Search among films with (111) faces that contain cobalt for a crystal with the wanted density of states near the Fermi level

Aim: find among 13 films with (111) faces that contain cobalt one whose density of states near the Fermi level is 0.886 states/eV per atom, within 0.040 states/eV per atom. Candidates are run one by one with PBEsol in Quantum ESPRESSO. The mean nearest-neighbour distance of each candidate is known from earlier calculations:

```
candidate       crystal structure                     film  mean nearest-neighbour distance (Å)
CoSi2(111)               fluorite                   15.3 Å                                2.288
Co(111)                       fcc                   16.0 Å                                2.419
FeCo(111)                       –   8 Å, Fe at the surface                                2.439
CoPd(111)                       –   9 Å, Co at the surface                                2.536
AlCo3(111)             Cu3Au type                    6.1 Å                                2.455
CoAu(111)                       –   8 Å, Au at the surface                                2.405
Cr6Co(111)                      –  11 Å, Co at the surface                                2.347
Co3Cu2Si4(111)                  –   9 Å, Cu at the surface                                2.252
FeCo3(111)             Cu3Au type                    8.0 Å                                2.424
Fe2Co3Ni3(111)                  –   8 Å, Co at the surface                                2.425
Ti2Co3Si4(111)                  –   9 Å, Ti at the surface                                2.293
TaCo3(111)             Cu3Au type                    6.2 Å                                2.487
Co2Ru3(111)                     –  11 Å, Co at the surface                                2.542
```

Previous results suggest that, for films with (111) faces that contain cobalt, the density of states near the Fermi level is mostly higher where the mean nearest-neighbour distance is larger. Candidates are picked with this in mind.

Starting with TaCo3(111): 1.688 states/eV per atom.

As the result is above the target, the next candidate should have a smaller mean nearest-neighbour distance. Ti2Co3Si4(111), at 2.293 Å, comes out at 0.854 states/eV per atom.

This crystal is the one sought, and the search ends.